This entry looks for an electron affinity of 3.745 eV, to within 0.080 eV, among 13 sheets that contain sulfur, calculating one candidate at a time with PBE in VASP. Previous calculations give these band gaps for the candidates.

```
candidate   band gap (eV)
Ti2PtSe3S3          0.145
S3Br                0.216
NbMoS4              0.000
InBiS3              1.746
Ge6Te5S             0.968
Sc4Te2Se3S          0.479
ZnAu2SiS4           1.689
AlGa2Se2S           2.173
AlHS2               2.020
Zr3TeS5             0.814
AlHSO               3.618
Zr3Se4S2            0.636
Sn2Se3S             0.809
```

Among sheets that contain sulfur, a larger band gap has mostly gone with a smaller electron affinity in earlier results, so the choice is made with that in mind.

For Zr3TeS5, the first candidate, the calculated electron affinity is 5.094 eV.

The result lies above the target, so the search moves to a larger band gap. AlGa2Se2S, at 2.173 eV, gives 3.773 eV.

Close enough to 3.745 eV. This crystal is the one, found after two runs.